## Screening of crystals of space group Cm by minimum direct gap

Which of 13 crystals of space group Cm has a minimum direct gap of 0.53 eV, within 0.07 eV? The minimum direct gap is calculated for one candidate at a time, with vdW-DF-C09 in SIESTA. Table of volumes per atom, one per candidate, from earlier calculations:

\begin{tabular}{lr}
\hline
candidate & volume per atom (Å³) \\
\hline
YGa5N6 & 12.60 \\
Mg2SeS & 24.82 \\
ScGa5N6 & 12.06 \\
WMoTe2S2 & 20.93 \\
Bi2Sb2Te3Se3 & 30.54 \\
AlGa3As2P2 & 22.01 \\
ZrHf2Se3S3 & 23.05 \\
Ga7InAs3P5 & 22.31 \\
Ba2SrTi3O9 & 12.46 \\
Cd4HgTe5 & 33.90 \\
AlIn3As2P2 & 25.96 \\
SnSeS & 24.27 \\
MgZnCd2Te4 & 32.94 \\
\hline
\end{tabular}

Guide for this search: among crystals of space group Cm, those with a larger volume per atom mostly have a smaller minimum direct gap. This comes from earlier results.

1. Ga7InAs3P5 is calculated first. It gives 0.88 eV.
2. The value is too high, so the search moves to a larger volume per atom. AlIn3As2P2 has 25.96 Å³, and its result is 0.55 eV.

This crystal fits. The search is complete after two runs.